# Matching a desired shear modulus within a set of crystals of space group I-4m2 that contain carbon

Our question is which of 12 crystals of space group I-4m2 that contain carbon has a shear modulus equal to 174 GPa, within a tolerance of 5 GPa. We answer it by calculating one candidate at a time, with PET-OMat-S in UPET.

Earlier calculations have already given the mean nearest-neighbour distance of every candidate. These values are collected in the following table.

| candidate | mean nearest-neighbour distance (Å) |
|---|---|
| Si6SnC7 | 1.921 |
| Si6GeC7 | 1.903 |
| ZrSi2C3 | 1.964 |
| Si2GeC3 | 1.914 |
| CrMoC | 1.973 |
| TiMoC | 2.050 |
| VMnC | 1.930 |
| Ta3NbSi4C8 | 1.966 |
| Si3GePb4C8 | 2.025 |
| TiNbCN | 2.156 |
| GeSn3C2 | 2.317 |
| TaSi2C3 | 1.939 |

Earlier results for crystals of space group I-4m2 that contain carbon show that those with a larger mean nearest-neighbour distance mostly have a lower shear modulus. We use this trend to guide our choice.

For the first run we choose Si3GePb4C8, and obtain 92 GPa. The result falls short of the target. Following the rule of thumb, we move to a smaller mean nearest-neighbour distance and calculate Si6GeC7, whose mean nearest-neighbour distance is 1.903 Å. The result is 176 GPa. Its value matches the target of 174 GPa within the tolerance, so this crystal is the one we sought.